Calculations with RPBE in SIESTA are used to find which of 9 crystals of space group I4/mmm reaches a Fermi velocity of 4.38 ×10⁵ m/s, within 0.30 ×10⁵ m/s. We go through the candidates one by one. The crystal structures were relaxed beforehand with PBE, a different method from the one used for these values. We start from what is known. The following table lists the mean atomic mass of each candidate.

```
candidate,mean atomic mass (u)
In2Co,96.2
CuPt2,151.2
In2Cu,97.7
In2Au,142.2
In2Ag,112.5
Ti2Zn,53.7
Co2Cu,60.5
CuIr2,149.3
Ni2Cu,60.3
```

In earlier results for crystals of space group I4/mmm, crystals with a higher mean atomic mass mostly show a higher Fermi velocity. The choice of candidate follows this trend.

We start the search with In2Cu and obtain 11.42 ×10⁵ m/s. Too high. To bring the value down, we move to a lower mean atomic mass. The next candidate is Ti2Zn with 53.7 u, and it gives 2.74 ×10⁵ m/s. Drawing a straight line through the last two results, we expect the target near a mean atomic mass of 62.0 u. The closest remaining candidate is Co2Cu at 60.5 u, and it gives 3.50 ×10⁵ m/s. The result falls short of the target. So we look for a higher mean atomic mass and take In2Co, with 96.2 u. Its result is 4.27 ×10⁵ m/s. This is within the tolerance of the target, so this crystal is the one we were looking for.